# Minimum direct gap of HfTiO4 (P-42_1m) as a function of biaxial strain in the (110) plane

At which biaxial strain in the (110) plane does the minimum direct gap of HfTiO4 (P-42_1m) reach 2.490 eV, within 0.004 eV? We answer this with PBE calculations in Quantum ESPRESSO 7.5. The accessible settings are restricted to -2.4, -1.6, -0.8 and 0 %.

At -1.6 %, the result is 2.521 eV. The result lies above the target. To find the direction, we calculate at -0.8 % and obtain 2.488 eV. With this result within tolerance, the search for 2.490 eV ends. Between the runs, interpolation gives about -0.848 % for exactly 2.490 eV.